# Target lattice parameter b for Ba2NbBiO6 (Amm2): a search over the pressure

At which pressure does the lattice parameter b of Ba2NbBiO6 (Amm2) come to 6.25 Å, within 0.01 Å? I answered this with calculations using MACE-MPA-0 in MACE 0.3.16. Only 0, 2.5, 5 and 7.5 GPa can be used as settings.

A first run at 0 GPa results in 6.33 Å.

I found the value to be too high. As pressure usually shortens the lattice parameters, the next setting to try was 2.5 GPa, and it gave 6.25 Å. That is close enough to the target of 6.25 Å, and no further runs were needed.